Screening crystals that contain lead by Young's modulus

Which of 12 crystals that contain lead has a Young's modulus of 74 GPa, within 5 GPa? We calculate the Young's modulus for one candidate at a time with SevenNet-0 in SevenNet 0.13.0.

Known values of the volume per atom from earlier calculations are given for all candidates in the table below.

```
candidate	structure	volume per atom (Å³)
BaSrTiPbO6	Pmm2	14.768
ThPb3	Cu3Au type	29.895
CoHgPb4	I422	25.936
Pd3GePb2	R-3m	19.692
SnPb6Te7	R-3	35.059
V6SnPb	Pm-3	15.539
Ba2TiPbO6	Fm-3m	14.681
SnPb4Se3S2	R-3m	28.426
Si3Ge4Pb	Amm2	24.593
YPb3	Cu3Au type	29.261
Sr3PbF8	Pm-3m	17.050
Pb6TeSe5	P3m1	38.588
```

For crystals that contain lead, earlier results link a larger volume per atom to a lower Young's modulus in most cases. The choice of candidates follows this rule. For Pb6TeSe5, the first candidate, the calculation gives 13 GPa. This is too low, so the next candidate has a smaller volume per atom: SnPb4Se3S2, with 28.426 Å³. It gives 53 GPa. The last two results, joined by a straight line, point to a volume per atom near 23.091 Å³. Running Si3Ge4Pb, whose volume per atom of 24.593 Å³ is the nearest among those left, gives 26 GPa. The result for Si3Ge4Pb moved away from the target, against the rule of thumb. The volume per atom is therefore not all that counts, and the search goes on. We need a higher value and therefore a smaller volume per atom. The next candidate, Sr3PbF8 (17.050 Å³), yields 74 GPa. The target is met by Sr3PbF8, with 74 GPa. This took four runs.